### A step-by-step search among crystals that contain oxygen for a target minimum direct gap

Here is our question. Which of 12 crystals that contain oxygen has a minimum direct gap of 3.630 eV, within 0.100 eV? We calculate the minimum direct gap for one candidate at a time, using PBE in the unnamed plane-wave code.

Earlier calculations give the formation energy of each candidate. The table below lists these values.

| candidate | formation energy (eV/atom) |
|---|---|
| Li2NbVO6 (R-3) | −2.3571 |
| LuScSi2O7 (C2) | −3.1680 |
| Zn4CdSnO6 (Cm) | −1.2272 |
| ScTaPb2O6 (Fm-3m) | −2.3398 |
| ZrHfTi2O8 (C222) | −3.2158 |
| AgReO4 (I4_1/a) | −1.2928 |
| ZnO (zinc blende) | −1.4134 |
| BaSrHfSnO6 (Pmmm) | −2.7473 |
| Mg3CdO4 (P3m1) | −2.1817 |
| GeSnO3 (R32) | −1.1382 |
| Ti2SnPb3O9 (P4mm) | −1.9880 |
| Ti3Se2O4 (C2) | −2.2751 |

Earlier results for crystals that contain oxygen show a trend. Those with a higher formation energy mostly have a smaller minimum direct gap. We use this to guide our choice.

1. First we calculate ZnO. The result is 0.641 eV.
2. The value lies below the target. The next candidate should have a lower formation energy. LuScSi2O7 has −3.1680 eV/atom, and it gives 4.760 eV.
3. A straight line through the last two results puts the target at a formation energy of about −2.6866 eV/atom. Of the remaining candidates, BaSrHfSnO6 comes nearest (−2.7473 eV/atom), and it gives 3.290 eV.

This search ends without finding the wanted crystal. The results so far narrow the formation energy down to a range. The search rule narrows it in the same way. That range runs from −3.1680 eV/atom to −2.7473 eV/atom. No untried candidate has a formation energy inside it. The closest we came was BaSrHfSnO6, at 3.290 eV.